The question is at which strain along [110] under uniaxial stress the density of LiLaIn6 (P4/mmm) reaches 6.76 g/cm³, within 0.01 g/cm³. It is answered by MACE-MPA-0 calculations in MACE. No settings other than 0, +1, +2 and +3 % are accessible for the runs.

At 0 %, a value of 6.79 g/cm³ is found in the first run. Because stretching a crystal usually lowers its density, a value that is too high indicates on which side the next setting should lie. The setting +2 % was taken and yielded 6.73 g/cm³. A straight line through the last two runs reaches the target at about +1.0 %. The nearest available setting, +1 %, gives 6.76 g/cm³. The result lies close enough to the target, and no further runs are needed. In total, three runs were made.

For reference, all runs are collected below in the order in which they were made.

```
strain (%)  density (g/cm³)
0                      6.79
2                      6.73
1                      6.76
```